The goal is a mean nearest-neighbour distance of 2.432 Å for TaVCo6 (P-6m2), within 0.002 Å. We look for the pressure that gives it. The runs use r2SCAN in VASP. Nothing between the listed points is computed. The available settings are 0, 4, 8 and 12 GPa.

The search begins at 8 GPa, which gives 2.422 Å. The value came out too low. What we know is that pressure usually brings the atoms closer together. So 4 GPa is the sensible next step. It gives 2.433 Å. That is close enough to the target. The search took two runs. If we interpolate between the runs, we get about 4.36 GPa for exactly 2.432 Å.